Target: a transverse strain of 0.046 % for Li3N (P6/mmm), within 0.004 %. Setting varied: strain along [0001] under uniaxial stress. Method: PBEsol in Quantum ESPRESSO. The data set covers -1, -0.5, +0.5 and +1 % and no other settings.

First run: at +0.5 %, -0.021 %. Because a crystal that is stretched in one direction usually shrinks across it, a value that is too low calls for a move to -0.5 %. The run with -0.5 % gives 0.022 %. A linear estimate from the last two runs gives about -1.06 %. We run at the nearest setting, -1 %, and get 0.045 %. That is within the tolerance. In total the search took three runs.